Search across 8 crystals of space group Pm-3m. Target maximum zone-centre phonon frequency without LO shift: 401.3 cm⁻¹ ± 10.0 cm⁻¹. Each candidate is run with PBEsol in Quantum ESPRESSO.

Mean nearest-neighbour distance of the candidates, from earlier calculations:

```
candidate  mean nearest-neighbour distance (Å)
NbSi3N4                                 2.1398
Mg3BiH3                                 2.6444
Pb3PN                                   2.6515
Zr4CN3                                  2.2904
Ca3PF3                                  2.6143
InNi3N                                  2.0673
Al3InN4                                 2.1252
Ca3SbAs                                 2.9318
```

Earlier results for crystals of space group Pm-3m show that a larger mean nearest-neighbour distance mostly comes with a lower maximum zone-centre phonon frequency without LO shift. This guides the choice of candidate.

First candidate: InNi3N. Maximum zone-centre phonon frequency without LO shift: 536.9 cm⁻¹.

Result too high. Next candidate Zr4CN3, mean nearest-neighbour distance 2.2904 Å, larger than before. Result 548.1 cm⁻¹.

Zr4CN3 goes the wrong way. Mean nearest-neighbour distance alone does not decide the outcome. Result too high. Next candidate Ca3PF3, mean nearest-neighbour distance 2.6143 Å, larger than before. Result 406.3 cm⁻¹.

Ca3PF3 gives 406.3 cm⁻¹. Target met after three runs.